We are looking for a crystal among 13 crystals of space group R3m whose band gap is 0.24 eV, give or take 0.06 eV. Each candidate is calculated separately with HSEsol in VASP. The geometries come from an earlier relaxation with PBE+D3(BJ).

For every candidate, the mean atomic mass is known beforehand and listed here.

```
candidate  mean atomic mass (u)
GaInTe2                     110
SiPbCS                       70
H6CNF                         6
Sb2Te2Se                    116
BiSbTeSe2                   123
SiPbSb2                     120
Bi3SbS6                      94
MoSe2                        85
Mo2TeSe2S                    85
ZrHfI2N2                     92
MoTeSe                      101
BiSbTe3                     143
SiSnSb2                      98
```

For crystals of space group R3m, earlier results suggest that the mean atomic mass and the band gap move in opposite directions: a higher mean atomic mass mostly means a smaller band gap. The choice of candidate follows this rule.

The first candidate is BiSbTeSe2, and its band gap comes out as 0.64 eV. Too high. We pick BiSbTe3, whose mean atomic mass is higher at 143 u, and obtain 0.28 eV. Its value is close enough to 0.24 eV, which makes it the crystal we wanted. The search took two runs.